# Pressure required for a given density of Zr2Pb2N3F3 (Pmmm)

The aim is to find the pressure at which Zr2Pb2N3F3 (Pmmm) has a density of 8.1 g/cm³, within 0.1 g/cm³. The density is calculated with PET-OMat-S in UPET 0.3.1. Runs are possible only at the following settings: 0, 5, 10 and 15 GPa.

The first run, at 0 GPa, gives 7.5 g/cm³. So far the result is too low. It is known that pressure raises the density. The next setting is therefore 5 GPa, and it yields 7.8 g/cm³. Fitting a straight line to the last two results puts the target near 10.0 GPa. The run is made at 10 GPa, the nearest available setting, and gives 8.1 g/cm³. This meets the target of 8.1 g/cm³: at 10 GPa the value is 8.1 g/cm³. The search took three runs.